**Finding the biaxial strain in the (001) plane at which ReW2 (Fmmm) has the wanted Fermi velocity**

We want to find the biaxial strain in the (001) plane at which the Fermi velocity of ReW2 (Fmmm) comes to 6.52 ×10⁵ m/s, to within 0.02 ×10⁵ m/s, using PBEsol calculations in ABINIT. The available settings are -1, 0, +1 and +2 %, and any answer must come from this list.

The search begins at +1 %, with a result of 6.62 ×10⁵ m/s.
Too high, and with one run we do not know in which direction to change the setting. The second run, at 0 %, gives 6.77 ×10⁵ m/s.
From a linear estimate through the last two points, the target lies near +1.7 %. We ran the closest available setting, +2 %, and obtained 6.51 ×10⁵ m/s.
This result is inside the tolerance, so the search is complete.